Matching a required minimum direct gap among crystals that contain selenium

Among 16 crystals that contain selenium, which one reaches a minimum direct gap of 0.648 eV within 0.060 eV? r2SCAN calculations in the unnamed plane-wave code test one candidate at a time. The following table lists the formation energy for every candidate, taken from earlier calculations.

```
candidate      structure  formation energy (eV/atom)
LaInSe3             Pnma                     -1.4885
Zn4CdTe4Se          Imm2                     -0.6080
InTlTeSe            Ima2                     -0.5722
LiIn5Se8           F-43m                     -0.7848
InAgSe2            I-42d                     -0.5358
Zn2TeSe            I-42d                     -0.6915
AlGaAg2Se4           I-4                     -0.6408
BeCd2Se3              Cc                     -0.7909
Mg4Te3Se           P-4m2                     -1.1483
NaMgAlSe3           C2/c                     -1.0724
IrSnSe            P2_1/c                     -0.4580
Na3NbSe4           I-43m                     -1.1519
Pb3Se2S             Immm                     -0.6801
PtSnSe4             Imma                     -0.4509
ZnBiAsSe             R3m                     -0.3257
Ba3SrH6Se12N2        P-6                     -0.5914
```

The search is guided by a trend seen in earlier results for crystals that contain selenium: where the formation energy is higher, the minimum direct gap is mostly smaller.

The search starts with ZnBiAsSe, which gives 0.562 eV. This is too low, so the next candidate has a lower formation energy: PtSnSe4, at -0.4509 eV/atom. It gives 0.677 eV. This is the crystal that was looked for, and the search stops here.